The task is to pick out, from 14 crystals with the wurtzite structure, one that has a minimum direct gap of 3.9 eV within 0.1 eV. We calculate the minimum direct gap for a single candidate at a time with WC, run in GPAW 26.7.0. The following table lists the candidates together with their mean atomic mass, which is already known.

| candidate | mean atomic mass (u) |
|---|---|
| CdTe | 120 |
| InP | 73 |
| MgTe | 76 |
| SiGe | 50 |
| SiC | 20 |
| AlP | 29 |
| BeTe | 68 |
| CuI | 95 |
| GaAs | 72 |
| BP | 21 |
| ZnTe | 96 |
| BAs | 43 |
| AlSb | 74 |
| GaN | 42 |

To choose among the candidates, we rely on earlier results for crystals with the wurtzite structure. In those, a higher mean atomic mass has mostly been accompanied by a smaller minimum direct gap. A first calculation for SiGe gives 0.4 eV. To bring the value up toward the target, we pick a crystal with a lower mean atomic mass, namely SiC with 20 u. It yields 3.9 eV. So this is the crystal we were looking for, with a result close enough to 3.9 eV. The search took two runs.